For GaAs (zinc blende), the aim is a density of 4.95 g/cm³, within 0.01 g/cm³. The question is what biaxial strain in the (001) plane gets there, and PBE calculations in GPAW answer it. The search is confined to -2, -1, 0, +1 and +2 %, as these are the only settings at which runs can be made.

The first run, at -2 %, gives 5.12 g/cm³. The result so far is too high, and physics points the way: stretching a crystal usually lowers its density. Moving accordingly to 0 % gives 5.01 g/cm³. Going by a straight line through the last two runs, the target should be near +1.1 %. The nearest setting, +1 %, produces 4.95 g/cm³. With that, the target of 4.95 g/cm³ is met within the tolerance after three runs.

Laid out in order, the runs described above look like this.

```
strain (%)  density (g/cm³)
-2                     5.12
0                      5.01
1                      4.95
```